Which of 9 crystals of space group P3m1 has a density of 11.082 g/cm³, within 0.070 g/cm³? We answer this by calculating the density of one candidate after another with LDA in SIESTA.

The candidates and their known mean atomic mass are as follows.

```
candidate    mean atomic mass (u)
In4TeSe2S                    97.1
MgZn2CdSe4                   72.9
MgZn2CdO4                    41.4
Zn4As2S                      63.3
GaIn5P6                      69.1
Li3Ag3BrCl5                  50.1
In2Ni2Au                    108.8
LiGaS2                       35.2
MgZn2CdS4                    49.5
```

Earlier results for crystals of space group P3m1 link a higher mean atomic mass to a higher density in most cases, and the candidates are chosen accordingly.

1. The calculation begins with MgZn2CdS4 and yields 3.904 g/cm³.
2. Being below the target, the result calls for a higher mean atomic mass. The next candidate, In2Ni2Au at 108.8 u, gives 11.119 g/cm³.

This crystal meets the target, and no further candidates are examined.